This search looks for the biaxial strain in the (0001) plane that brings the density of ZnCO3 (R-3c) to 4.51 g/cm³, within 0.01 g/cm³, using PBEsol in the unnamed plane-wave code. The settings open to us are limited to -0.8, 0, +0.8 and +1.6 %.

A first calculation at 0 % yields 4.47 g/cm³. Next run: -0.8 %, chosen because the value is too low and stretching a crystal usually lowers its density. It gives 4.51 g/cm³. The search ends with this run, as the result lies within the tolerance.